Selection of crystals that contain molybdenum by quasiparticle mass enhancement

This entry searches 12 crystals that contain molybdenum for a quasiparticle mass enhancement of 1.145, allowing a deviation of 0.004. Each candidate is calculated separately with PBEsol+DMFT in w2dynamics. These calculations start from structures that had been relaxed with r2SCAN. The calculations assume a paramagnet at 600 K.

The table below gives, for each candidate, the maximum instantaneous d-shell moment obtained in earlier calculations.

```
candidate,max. instantaneous moment of a d shell (μB)
MoB2 (R-3m),1.7
ZrMo3CN3 (P3m1),1.7
Ti3Al2Mo (P-3m1),1.7
Ti2WMoSi4 (Pmm2),1.7
Mo3AsP2 (P-62c),1.7
MoP (NiAs type),1.7
Ta3Mo2 (R-3m),1.7
Al2Ru3Mo3 (R32),1.8
W2Mo3N5 (P-6m2),1.7
BaMoO3 (cubic perovskite),1.8
MoC (rock salt),1.7
Mo3Sn (Pm-3n),1.8
```

Earlier results for crystals that contain molybdenum show that those with a larger maximum instantaneous d-shell moment mostly have a larger quasiparticle mass enhancement. This guides the choice of candidates.

The search begins with MoC. Its quasiparticle mass enhancement is calculated to be 1.111. As the result falls short of the target, the next candidate should have a larger maximum instantaneous d-shell moment. Al2Ru3Mo3, with 1.8 μB, gives 1.147. The search thus ends with this crystal, whose value matches the target of 1.145 within the tolerance.